Crystals that contain indium screened by effective electron mass

Which of 13 crystals that contain indium has an effective electron mass of 0.285 mₑ, within 0.010 mₑ? Candidates are calculated one by one with rSCAN in VASP. Before these calculations, all structures had been relaxed with PBE.

The band gap of every candidate is known from earlier calculations and listed below.

| candidate | structure | band gap (eV) |
|---|---|---|
| Sc2GaInO6 | P-6m2 | 2.7 |
| MgIn2Cd2SiO8 | Cm | 1.5 |
| Al3InP4 | P3m1 | 1.8 |
| Al2GaInO6 | Cm | 3.2 |
| YScInN3 | Cmmm | 0.9 |
| In2Ge2O7 | C2/m | 2.3 |
| In2SiO5 | Pnma | 2.6 |
| Al3In2Sb4As | Imm2 | 0.7 |
| Al2GaInO6 | P-6m2 | 2.4 |
| YSc2In2N5 | R3m | 1.2 |
| GaIn2BN4 | Cm | 0.6 |
| Mg2In2CdSiO8 | Cm | 1.8 |
| Al3InO6 | Pm | 2.1 |

The choice rests on earlier results for crystals that contain indium. There, the effective electron mass is mostly larger where the band gap is larger.

The first candidate is In2Ge2O7. Its effective electron mass comes out as 0.246 mₑ. Too low. A crystal with a larger band gap comes next: In2SiO5, at 2.6 eV. It gives 0.317 mₑ. The last two points suggest, on a straight line, a band gap of about 2.5 eV. With 2.4 eV, Al2GaInO6 (P-6m2) is the closest remaining choice, giving 0.288 mₑ. At 0.288 mₑ, Al2GaInO6 (P-6m2) is close enough to 0.285 mₑ. This took three runs in all.